The aim is to find the biaxial strain in the (0001) plane at which Ti2Nb3VN6 (P3m1) has a volume per atom of 10.420 Å³, to within 0.010 Å³. Calculations use PET-OMat-S in UPET. Runs are possible only at 0, +1, +2 and +3 %.

A first calculation at 0 % yields 10.177 Å³. The last result is too low, and stretching a crystal usually gives it more volume. The next setting is +1 %. It yields 10.245 Å³. From a straight line through the last two points, the target lies at about +3.6 %. The run at +3 % gives 10.417 Å³. This value is within the tolerance of the target. The search took three runs in total.

All runs described above are listed here in order.

| strain (%) | volume per atom (Å³) |
|---|---|
| 0 | 10.177 |
| 1 | 10.245 |
| 3 | 10.417 |